The following question is considered: which of 11 films with (100) faces has a net spin moment per atom of 1.65 μB, within 0.06 μB? The net spin moment per atom is obtained with r2SCAN in the unnamed plane-wave code, one candidate after another. Relaxation of the crystal structures had been carried out with PBE before the present calculations were made. Earlier calculations provide the density of states near the Fermi level for every candidate. These values are collected in the following table.

```
candidate,crystal structure,film,DOS within 0.2 eV of the Fermi level (states/eV per atom)
Fe3C(100),–,"8 Å, Fe at the surface",0.602
MnFeCo5(100),–,"8 Å, Mn at the surface",0.674
NbMnSi2Ge2(100),–,"8 Å, Si at the surface",0.437
Mn2AlSb(100),–,"10 Å, Sb at the surface",0.601
Ni2CuPt(100),–,"9 Å, Cu at the surface",0.772
V2SeO3(100),–,"9 Å, Se at the surface",0.303
VO2(100),–,"9 Å, O at the surface",0.334
Co2Cu(100),I4/mmm,6.4 Å,0.730
FeMoAs2(100),Pmn2_1,10.0 Å,0.525
TaMn(100),Cmmm,11.1 Å,0.959
Co3PdIr3Si3Ge2(100),–,"14 Å, Pd at the surface",0.338
```

The choice is guided by a trend seen in earlier results for films with (100) faces: among them, a higher density of states near the Fermi level mostly goes with a larger net spin moment per atom.

The first candidate is VO2(100), for which a net spin moment per atom of 0.33 μB is obtained. This result is too low, so a crystal with a higher density of states near the Fermi level is taken next: MnFeCo5(100), with a density of states near the Fermi level of 0.674 states/eV per atom. It gives 2.32 μB. A linear estimate from the last two results puts the target at a density of states near the Fermi level of about 0.560 states/eV per atom. The closest remaining candidate is FeMoAs2(100) (0.525 states/eV per atom), for which 0.67 μB is obtained. If the last two results are joined by a straight line, the target corresponds to a density of states near the Fermi level of about 0.613 states/eV per atom. Among the remaining crystals, Fe3C(100), at 0.602 states/eV per atom, lies nearest. It yields 1.86 μB. A straight line through the last two points meets the target at a density of states near the Fermi level of about 0.588 states/eV per atom. The candidate nearest to this among those left is Mn2AlSb(100) (0.601 states/eV per atom), which gives 1.57 μB. The search closes without a crystal being identified. From the values computed so far and from the guiding rule, a density of states near the Fermi level between 0.601 states/eV per atom and 0.602 states/eV per atom is indicated for the sought crystal. No candidate that remains untried lies within this range. The nearest value, 1.57 μB, was found for Mn2AlSb(100).